Among 10 crystals of space group Cm, one is sought whose mean nearest-neighbour distance is 2.4852 Å, within 0.0100 Å. Each candidate is calculated in turn, using PBE+D3(BJ) in VASP. The table below lists the mean atomic mass of each candidate. These values are already known.

```
candidate,mean atomic mass (u)
Pt3Se4S2,107
Mg4I5Br3,81
In2SeS,85
ZrHf3Te4Se3S,117
ReWSeS3,91
ZrPtTeSe3,108
As4Se3S3,63
TaNbW2TeSe7,110
V2AsPS6,40
Nb3WSe4S4,76
```

The choice is guided by earlier results. For crystals of space group Cm, those with a higher mean atomic mass mostly show a larger mean nearest-neighbour distance.

In2SeS is the first candidate. Its mean nearest-neighbour distance is 2.5779 Å. Since this is too high, Nb3WSe4S4 is chosen next. Its mean atomic mass, 76 u, is lower. It gives 2.4857 Å. The value is close enough to 2.4852 Å. This crystal is therefore the answer.